This search looks among 14 crystals that contain lithium for a density of states near the Fermi level of 0.41 states/eV per atom within 0.01 states/eV per atom. Candidates are taken one by one, and each is calculated with PBE in ABINIT. From earlier calculations we already know the mean nearest-neighbour distance of every candidate, as the following table shows.

<table>
<tr><th>candidate</th><th>structure</th><th>mean nearest-neighbour distance (Å)</th></tr>
<tr><td>LiAg2Sn</td><td>Heusler</td><td>2.8957</td></tr>
<tr><td>LiAu</td><td>CsCl type</td><td>2.7047</td></tr>
<tr><td>LiMg</td><td>P4/mmm</td><td>2.9762</td></tr>
<tr><td>LiAl3</td><td>Cu3Au type</td><td>2.8449</td></tr>
<tr><td>LiAu</td><td>NiAs type</td><td>2.6921</td></tr>
<tr><td>LiAu3</td><td>Cu3Au type</td><td>2.8716</td></tr>
<tr><td>LiAg2</td><td>P-3m1</td><td>2.7790</td></tr>
<tr><td>LiInAg2</td><td>Heusler</td><td>2.8798</td></tr>
<tr><td>LiMg</td><td>CsCl type</td><td>2.9732</td></tr>
<tr><td>LiAl</td><td>Fd-3m</td><td>2.7535</td></tr>
<tr><td>LiCuH2</td><td>P4/mmm</td><td>1.9139</td></tr>
<tr><td>LiBi</td><td>P4/mmm</td><td>3.1992</td></tr>
<tr><td>LiAs</td><td>P4/mmm</td><td>2.8415</td></tr>
<tr><td>LiPd3</td><td>Cu3Au type</td><td>2.7482</td></tr>
</table>

Earlier results for crystals that contain lithium show that those with a larger mean nearest-neighbour distance mostly have a higher density of states near the Fermi level, and we use this to guide the choice. First, LiCuH2 is calculated, with a result of 0.06 states/eV per atom. Since the result is below the target, the next candidate should have a larger mean nearest-neighbour distance. We choose LiAu (CsCl type) (2.7047 Å), which gives 0.24 states/eV per atom. The result lies below the target, so we pick LiMg (CsCl type), whose mean nearest-neighbour distance of 2.9732 Å is larger. Its result is 0.42 states/eV per atom. With this result inside the tolerance, the search stops here, after three runs.